Finding the biaxial strain in the (001) plane at which Hf4Si2GeSnO16 (P-4m2) reaches a target mean nearest-neighbour distance

For Hf4Si2GeSnO16 (P-4m2), the biaxial strain in the (001) plane is sought at which the mean nearest-neighbour distance comes to 1.8105 Å, with a tolerance of 0.0008 Å. Each run is a PBE calculation in VASP. Calculations are available only at -0.75, 0, +0.75 and +1.5 %.

The initial run is made at 0 % and gives 1.8088 Å.

So far the value is too low. It is known that stretching a crystal usually moves its atoms apart. The next run accordingly used +1.5 % and obtained 1.8167 Å.

With the target bracketed by 0 % and +1.5 %, the next calculation uses +0.75 %, yielding 1.8128 Å.

No available setting meets the tolerance. The results for 0 % and +0.75 %, which are neighbours, bracket the target of 1.8105 Å without reaching it. Of the two, 0 % comes closest at 1.8088 Å. Linear interpolation places the target at about +0.32 %.